# Tuning the density of HfGaCo (P-62m) by biaxial strain in the (10-10) plane

Calculations with PBEsol, run in VASP, were set up to find the biaxial strain in the (10-10) plane at which the density of HfGaCo (P-62m) reached 11.99 g/cm³, give or take 0.03 g/cm³. Only a fixed set of settings was available for the simulations: -4.5, -3, -1.5 and 0 %.

The search began at -1.5 %, which gave 11.79 g/cm³.

The value so far was too low. Since stretching a crystal usually lowers its density, the next run used -3 %, which gave 11.99 g/cm³.

This result fell within the tolerance, so no further runs were needed. In all, the search took two runs.